**Candidate search by volume per atom across crystals of space group P4/mmm**

This memo reports a search among 11 crystals of space group P4/mmm for one with a volume per atom of 9.5 Å³, to within 1.0 Å³. Candidates are calculated one after another with PBE using VASP.

Already available for all candidates is the mean atomic mass, shown below.

| candidate | mean atomic mass (u) |
|---|---|
| RbCuS2 | 53.28 |
| LiRu | 54.00 |
| NbWS4 | 67.50 |
| Rb4P | 74.57 |
| AlB2As3 | 45.56 |
| In2Hg2IBr3 | 124.68 |
| GeSnP6 | 47.15 |
| Al7Ni8 | 43.89 |
| Al2RuCN2 | 32.51 |
| Ti4HBr | 45.40 |
| BiS4 | 67.44 |

For crystals of space group P4/mmm, earlier results link a higher mean atomic mass to a larger volume per atom in most cases. The choice of candidates follows that trend.

RbCuS2 was calculated first and gives 26.9 Å³. With the result too high, the search moves to Al2RuCN2, whose mean atomic mass is 32.51 u, a lower value. It yields 10.0 Å³. The crystal meets the requirement, so no further candidates are checked. Total: two runs.